The aim is to identify, among 10 single layers that contain bromine, a crystal whose electron affinity is 4.784 eV to within 0.100 eV. Candidates are calculated one after another with PBEsol using Quantum ESPRESSO 7.5. Values of mean nearest-neighbour distance from earlier calculations are available for all candidates and are shown here.

```
candidate,mean nearest-neighbour distance (Å)
LiBiBr4,2.7790
AuBr,2.7553
AgBr,2.7264
CrSBr,2.4003
InBr,2.9602
In4BrCl3,2.8375
TiCdBr6,2.5366
GaSBr,2.4429
TiCdBr3Cl3,2.4369
ZnBr2,2.5993
```

The search draws on a tendency seen in earlier results for single layers that contain bromine, where those with a larger mean nearest-neighbour distance mostly have a smaller electron affinity.

For ZnBr2, the first crystal calculated, the electron affinity is 3.472 eV. Too low, so the search moves to a smaller mean nearest-neighbour distance. CrSBr, with 2.4003 Å, gives 5.279 eV. A linear estimate from the last two results places the target near a mean nearest-neighbour distance of 2.4548 Å. The closest remaining candidate is GaSBr, at 2.4429 Å, which yields 4.847 eV. The search therefore ends with this crystal, having required three runs in total.